Question: which of the 11 crystals of space group Pm has a mean nearest-neighbour distance of 2.73 Å, within 0.03 Å? The mean nearest-neighbour distance is calculated with PET-OMAD-S in UPET, one candidate at a time. Already available for all candidates is the mean atomic mass:

| candidate | mean atomic mass (u) |
|---|---|
| GaInSbAs | 95 |
| ZrSi5Ge3C3 | 40 |
| GaIn3As2P2 | 78 |
| GaInSeS | 74 |
| Cd3Pt3Sn2 | 145 |
| Al5In3Sb3As2P3 | 68 |
| AlGa3AsN3 | 44 |
| V3In3N8 | 44 |
| Ge6Sn2TeSe7 | 85 |
| PtIrSiGe | 122 |
| Zn2Cd2Te3S | 96 |

Among crystals of space group Pm, a higher mean atomic mass has mostly gone with a larger mean nearest-neighbour distance in earlier results. The choice of candidate follows this trend. Run 1, Zn2Cd2Te3S: 2.57 Å. Below the target, so the choice moves to a higher mean atomic mass. PtIrSiGe (122 u) gives 2.43 Å. With PtIrSiGe, the result moved away from the target. The rule of thumb fails here, so mean atomic mass is not the only factor. The search continues. Since the last result is too low, the next candidate has a higher mean atomic mass: Cd3Pt3Sn2, at 145 u, giving 2.71 Å. Cd3Pt3Sn2 meets the target with 2.71 Å, after three runs.